We look for a crystal with a band gap of 1.290 eV, give or take 0.100 eV, among 12 crystals of four elements. Each candidate is calculated in turn with GLLB-SC in GPAW 26.7.0. The crystal structures had been relaxed with PBE before these calculations. The table below lists the mean atomic mass of each candidate, which is already known.

| candidate | structure | mean atomic mass (u) |
|---|---|---|
| Pb8Te3Se4S | P3m1 | 149.3 |
| ZnBeCdS3 | P3m1 | 47.2 |
| Sr2HfTiO6 | Fm-3m | 49.8 |
| MgZnCdS3 | P3m1 | 49.7 |
| Si3GePb2N8 | Pm | 48.8 |
| Al2GaInN4 | Cm | 36.8 |
| MgZn2Cd3S6 | P3m1 | 57.1 |
| Na5AuSO2 | P4/mmm | 41.8 |
| ZrHfTi2O8 | P1 | 41.1 |
| K2AlAgCl6 | Fm-3m | 42.6 |
| TiSnPb2O6 | R3m | 67.7 |
| Pb6Te3Se2S | C2 | 151.3 |

In crystals of four elements, as earlier results show, the band gap mostly decreases as the mean atomic mass becomes higher. This served as our guide in the search. We start with MgZn2Cd3S6, which gives 2.778 eV. Since the value is too high, the next choice is TiSnPb2O6, with a higher mean atomic mass of 67.7 u. Its result is 4.219 eV. TiSnPb2O6 did not behave as the rule of thumb predicts, so the mean atomic mass is not all that counts. The search continues from here. To bring the value down, we take Pb6Te3Se2S, which has a higher mean atomic mass (151.3 u). This gives 1.244 eV. Since this crystal meets the target, we stop here.